### NbP (I4_1md): strain along [001] under uniaxial stress required for a target volume per atom

The question is at which strain along [001] under uniaxial stress the volume per atom of NbP (I4_1md) reaches 16.221 Å³, within 0.020 Å³. Calculations with PET-MAD-S 1.6 in UPET answer it. Runs could be performed at -1.5, 0, +1.5 and +3 % and at no other settings.

The first run, at 0 %, gives 15.986 Å³. The value so far is too low. Since stretching a crystal usually gives it more volume, the next setting is +1.5 %, which gives 16.096 Å³. A straight line through the last two runs reaches the target at about +3.2 %. The nearest available setting, +3 %, gives 16.209 Å³. The search thus ends after three runs, the target of 16.221 Å³ being met within the tolerance.